## Screening crystals of space group P-31m by band gap

Among 10 crystals of space group P-31m, I looked for one with a band gap of 5.454 eV to within 0.300 eV, running G0W0@PBE in VASP 6.6.1 on one candidate after the other. Before these calculations, the structures had been relaxed with PBE. The table below gives the known mean atomic mass of each candidate.

```
candidate	mean atomic mass (u)
PbAs2O6	50.34
CdAs2O6	39.81
BaSb2O6	52.98
Li2HfF6	34.04
HgAs2O6	49.60
Li2SnF6	27.40
PbSb2O6	60.75
CaAs2O6	31.77
Li2ZrF6	24.34
SrAs2O6	37.05
```

Earlier results for crystals of space group P-31m show that those with a higher mean atomic mass mostly have a smaller band gap. That guides the choice of the next candidate.

1. Starting with Li2ZrF6, the calculated band gap is 10.872 eV.
2. To bring the value down, the next candidate has a higher mean atomic mass: CdAs2O6 (39.81 u). The result is 3.631 eV.
3. From the last two results, the linear estimate is a mean atomic mass of about 35.92 u. Among those left, SrAs2O6 is nearest with 37.05 u. It gives 5.429 eV.

The value is acceptably close to 5.454 eV, which makes this crystal the answer.